We look for the share of Sn replaced by Zr at which the density of Si2GeSn3N8 (Pm) reaches 4.741 g/cm³, within 0.040 g/cm³, and answer this with MACE-MPA-0+D3(BJ) calculations in MACE 0.3.16. We restrict the search to 0, 33.3, 66.7 and 100 %, since the setup allows runs at these settings only.

Our first run uses 0 % and returns 5.185 g/cm³.

At the outermost setting the first run gives a value that is too high. The remaining candidates all lie on one side, and the next run, with 66.7 %, gives 4.743 g/cm³.

The value is close enough to 4.741 g/cm³, so no further runs follow.